NaCrO2 (R-3m): the strain along [1-100] under uniaxial stress required for a specified volume per atom

Calculations with MACE-MPA-0+D3(BJ) in MACE were used to establish the strain along [1-100] under uniaxial stress at which NaCrO2 (R-3m) attained a volume per atom of 10.59 Å³, with a tolerance of 0.01 Å³. The grid of settings comprised -3, -2, -1 and 0 % only.

Starting at −2 %, we obtained 10.47 Å³. The result was too low. It is known that stretching a crystal usually gives it more volume. The search therefore moved to 0 %, and this run gave 10.59 Å³. This agreed with the target of 10.59 Å³ within the tolerance, and no more runs were needed after two runs.